At which pressure does the Fermi velocity of HfTiN2 (P4/mmm) reach 8.056 ×10⁵ m/s, within 0.010 ×10⁵ m/s? Calculations with r2SCAN+rVV10 in VASP 6.6.1 can answer this. The crystal structures were relaxed beforehand with a different method, PBEsol. Runs were possible at a fixed set of settings only. These were 0, 2.5, 5, 7.5 and 10 GPa.

A first calculation at 0 GPa gives 7.786 ×10⁵ m/s. The first run sat at one end of the range of settings, and its value was too low. That leaves only settings on one side. The next run uses 5 GPa. It gives 7.940 ×10⁵ m/s.

We keep going the same way, to 7.5 GPa. That gives 8.014 ×10⁵ m/s. Fitting a straight line to the last two runs gives about 8.9 GPa. So the next run is at 10 GPa. It gives 8.086 ×10⁵ m/s. The search ends without a match. The target of 8.056 ×10⁵ m/s lies between the results for 7.5 GPa and 10 GPa, two neighbouring settings. Neither result is within the tolerance. The closest is 10 GPa, with 8.086 ×10⁵ m/s. A straight line between the two results reaches the target at about 9.0 GPa.